Looking among 8 films that contain palladium for a net spin moment per atom of 1.283 μB within 0.030 μB. Net spin moment per atom is calculated for one candidate at a time, with LDA in SIESTA.

Density of states near the Fermi level for each candidate, from earlier calculations:

| candidate | crystal structure | film | DOS within 0.2 eV of the Fermi level (states/eV per atom) |
|---|---|---|---|
| MnPdGe(10-10) | P-62m | 4.0 Å | 0.7 |
| FeNiPd(010) | Imm2 | 5.3 Å | 1.2 |
| Ni3PdPt(100) | – | 8 Å, Pd at the surface | 1.6 |
| NiPd(11-20) | R-3m | 4.0 Å | 1.9 |
| Fe2PdPt(110) | Pmmm | 4.3 Å | 0.9 |
| Co3Pd2(0001) | – | 10 Å, Pd at the surface | 1.1 |
| CoNi2Pd3(100) | C2/m | 19.2 Å | 1.3 |
| CoNiPd2(110) | Pmmm | 4.3 Å | 1.5 |

The choice is guided by earlier results for films that contain palladium: where the density of states near the Fermi level is higher, the net spin moment per atom is mostly smaller.

1. The first candidate, CoNi2Pd3(100), gives 0.706 μB.
2. The result is too low, so MnPdGe(10-10) follows, its density of states near the Fermi level lower at 0.7 states/eV per atom. Result 1.304 μB.

This is the crystal sought, found after two runs.